The goal is to find which of 15 crystals that contain lead has a minimum direct gap of 0.932 eV, within 0.100 eV. The minimum direct gap is calculated with PBE in Quantum ESPRESSO, one candidate at a time.

We begin with known values. The following table gives the formation energy of each candidate from earlier calculations.

```
candidate   structure  formation energy (eV/atom)
ZnSn2PbO4        I4mm                     -1.2051
NbAlPb2O6        Pmm2                     -2.1215
MgPbSeS          Pmm2                     -0.8186
Pb2SO5           C2/m                     -1.3928
Ba2TiPbO6        P4mm                     -2.3776
GePb2O6            C2                     -1.0011
CsPbF3            R3c                     -2.5287
Ca3PbF8          Cmmm                     -3.5280
Si2PbN4         I-42d                     -0.2426
CdPb4Se5        I-4m2                     -0.4190
PbSbBrO2         I4mm                     -1.1822
Pb6Te2SeS3       P2/m                     -0.4726
PbZrO3           Pnma                     -2.4804
Pb8Te3Se4S       P3m1                     -0.3976
Si2GePbO8          Pm                     -1.7457
```

The choice of candidate follows earlier results. For crystals that contain lead, the minimum direct gap mostly falls as the formation energy rises.

The search begins with PbSbBrO2. Its minimum direct gap is 2.143 eV. This is too high. The next choice is Si2PbN4, which has a higher formation energy of -0.2426 eV/atom. Its result is 1.007 eV. This crystal meets the target. No further candidates need to be checked.